## Zn4TeSe2S (Pm): biaxial strain in the (010) plane required for a given density

This search determined the biaxial strain in the (010) plane at which the density of Zn4TeSe2S (Pm) equalled 5.342 g/cm³ within 0.010 g/cm³, using PBEsol in GPAW 26.7.0. The available settings were limited to -1.5, -0.75, 0, +0.75 and +1.5 %, and no runs were made at other values.

The first run, at 0 %, gave 5.270 g/cm³. It was known that stretching a crystal usually lowers its density. As the value was too low, -1.5 % was chosen next, and it gave 5.368 g/cm³.

A linear estimate from the last two runs gave about -1.10 %, and the calculation was therefore made at -0.75 %, the nearest setting, yielding 5.319 g/cm³. No setting met the tolerance. The target of 5.342 g/cm³ fell between the results for the neighbouring settings -1.5 % and -0.75 %, yet both missed it. -0.75 % came closest, at 5.319 g/cm³. Linear interpolation between the two placed the target at about -1.10 %.